**Determination of the strain along [111] under uniaxial stress at which TiN (rock salt) attains a specified density**

The question considered is which strain along [111] under uniaxial stress brings the density of TiN (rock salt) to 5.454 g/cm³, with a tolerance of 0.005 g/cm³. It is answered by PBE calculations in Quantum ESPRESSO. The search is restricted to the computed settings, namely -3.6, -2.4, -1.2 and 0 %.

Starting at 0 %, the value obtained is 5.364 g/cm³. As stretching a crystal usually lowers its density, and the value obtained so far was too low, the search continued with −1.2 %. The result was 5.396 g/cm³. On a straight line through the last two results, the target lies at approximately −3.4 %. At −3.6 %, the closest available setting, the value is 5.457 g/cm³. The search therefore ends, having required three runs in total.